Which of 14 crystals that contain arsenic has a band gap of 5.3 eV, within 0.1 eV? Candidates are calculated one by one, using r2SCAN+rVV10 in VASP. Structural relaxation was carried out separately, with PBEsol, prior to these calculations. Each candidate's mean atomic mass is known in advance, as shown here.

| candidate | structure | mean atomic mass (u) |
|---|---|---|
| Al5As3P2 | I-4m2 | 42.16 |
| AlBAs2 | P-4m2 | 46.91 |
| AlIn4As5 | Cm | 86.09 |
| AlGa4As5 | I-4 | 68.05 |
| AuAsP2O7 | C2 | 40.53 |
| KAsS2 | R-3m | 44.53 |
| Al2In2As3P | Pmm2 | 67.42 |
| Al2AsPO8 | I-4 | 23.99 |
| ScGaAsP | R3m | 55.14 |
| GaTlAsP | R3m | 95.00 |
| Al6Sb2AsP3 | Pm | 47.77 |
| GaIn5Sb3As3 | Pm | 102.82 |
| Bi2SbAs | Pm | 153.66 |
| PbSbAsO6 | P-31c | 55.54 |

In crystals that contain arsenic, earlier calculations show the band gap tending to be smaller when the mean atomic mass is higher. Candidates are chosen with this in mind.

The first candidate is Al6Sb2AsP3, with a band gap of 0.9 eV. This is below the target, so a crystal with a lower mean atomic mass was chosen next: AuAsP2O7, whose mean atomic mass is 40.53 u. It gives 2.4 eV. The value falls short of the target. We therefore moved to Al2AsPO8, whose mean atomic mass is lower at 23.99 u, and obtained 5.3 eV. That matches the target of 5.3 eV, so this is the crystal being looked for.